This section asks which of 11 crystals that contain antimony reaches a minimum direct gap of 0.68 eV, to within 0.02 eV. Candidates are calculated one by one with rVV10 in the unnamed code. Earlier calculations give the volume per atom of every candidate. These values are collected in the table below.

| candidate | volume per atom (Å³) |
|---|---|
| GeBiSbTe4 (R-3m) | 33.23 |
| Sc2GeSb2Te7 (P3m1) | 31.57 |
| SiSbTe3 (R-3) | 33.29 |
| YPbSbI2 (P-6m2) | 50.69 |
| ScGe2SbSe5 (P3m1) | 25.14 |
| ScGe2SbS5 (P3m1) | 22.20 |
| BiSbS3 (C2/m) | 26.26 |
| ScGe2SbTe5 (P3m1) | 30.52 |
| Bi4Sb2Te9 (C2/m) | 35.66 |
| SnBiSbTe4 (R-3m) | 34.79 |
| SbS2 (C2/m) | 24.32 |

For crystals that contain antimony, earlier results link volume per atom and minimum direct gap. Those with a larger volume per atom mostly have a smaller minimum direct gap. This relation guides the choice. The first candidate, ScGe2SbTe5, gives 0.46 eV. A result that is too low calls for a smaller volume per atom. The candidate ScGe2SbS5 has 22.20 Å³. It yields 0.89 eV. A straight line through the last two results puts the target at a volume per atom of about 26.26 Å³. Of the crystals left, BiSbS3 comes nearest (26.26 Å³) and gives 0.62 eV. Line through the last two results: volume per atom ≈ 25.36 Å³. Nearest candidate left is ScGe2SbSe5 at 25.14 Å³. It gives 0.67 eV. With this result, the target of 0.68 eV is met within the tolerance. The crystal sought has thus been found.